The goal was to find, among 8 crystals that contain tellurium, a crystal with an effective electron mass of 0.382 mₑ, give or take 0.007 mₑ. Candidates were calculated one by one with HSE06 in the unnamed code.

The minimum direct gap of the candidates had been calculated before, and the values appear in the table below.

```
candidate	minimum direct gap (eV)
Al2Cu2Te3S (C2)	2.098
CaCu2Te2 (P-3m1)	2.182
Cu2HgGeTe4 (I-42m)	0.433
GaInHgTe4 (I-4)	1.403
GaAgHg2Te4 (I-42m)	0.558
ZnTe (R3m)	2.172
Zn2TeSe (P-4m2)	1.979
PbTe (rock salt)	1.181
```

This rule held for crystals that contain tellurium in earlier results: those with a larger minimum direct gap mostly had a larger effective electron mass. It shaped the order of the search.

First came Al2Cu2Te3S, and its effective electron mass turned out to be 0.216 mₑ. The value was too low, pointing to a larger minimum direct gap. The next candidate, CaCu2Te2 with 2.182 eV, gave 0.383 mₑ. With that result, the search had found its crystal after two runs.